Screening crystals of space group C2/m for a target net spin moment per atom

Target: a net spin moment per atom of 0.471 μB within 0.060 μB, among 15 crystals of space group C2/m. Each candidate is calculated in turn with PBE in VASP. Known densities of states near the Fermi level of the candidates, taken from earlier calculations, are listed below.

| candidate | DOS within 0.2 eV of the Fermi level (states/eV per atom) |
|---|---|
| Cr3S4 | 0.385 |
| MnFeB8 | 0.129 |
| Co2Cu4Ag | 0.810 |
| FeCo2S4 | 0.423 |
| Fe3Co2Pd5 | 0.893 |
| MnNiPd2O4 | 0.471 |
| Fe3Ni2Pt | 0.615 |
| LaYCo4P4 | 0.454 |
| Fe4Ni3Pt | 0.640 |
| Co2Pd | 1.091 |
| KHf2RuO6 | 0.401 |
| MnSb4 | 0.558 |
| FeNi6Os | 1.144 |
| Cd3CuO4 | 0.254 |
| FeCo2Se4 | 0.568 |

Previous results for crystals of space group C2/m mostly pair a higher density of states near the Fermi level with a larger net spin moment per atom, and candidates are chosen accordingly.

1. FeCo2S4 first. Its net spin moment per atom comes out as 0.264 μB.
2. Since the target is undershot, the next candidate is MnSb4, whose density of states near the Fermi level is higher at 0.558 states/eV per atom, and it returns 0.513 μB.

This crystal is the one looked for, and the search ends here.